**Determination of the biaxial strain in the (0001) plane at which HfSe2 (CdI2 type) attains a specified minimum direct gap**

Calculations with PW91 in FLEUR MaX-R8.1 are used to establish the biaxial strain in the (0001) plane that gives HfSe2 (CdI2 type) a minimum direct gap of 1.16 eV, to within 0.01 eV. The calculations were performed on structures previously relaxed at the PBE+D3(BJ) level. The available settings are restricted to 0, +1, +2 and +3 %.

At +2 %, a value of 1.20 eV is obtained. This is too high. Since one run does not show which direction to take, a second run is made at +3 %, giving 1.14 eV. Although the target of 1.16 eV lies between the results for the adjacent settings +2 % and +3 %, both results are outside the tolerance, and the search is closed without a match. The closest value, 1.14 eV, is obtained at +3 %. Interpolating linearly between the two results gives about +2.7 % for the target.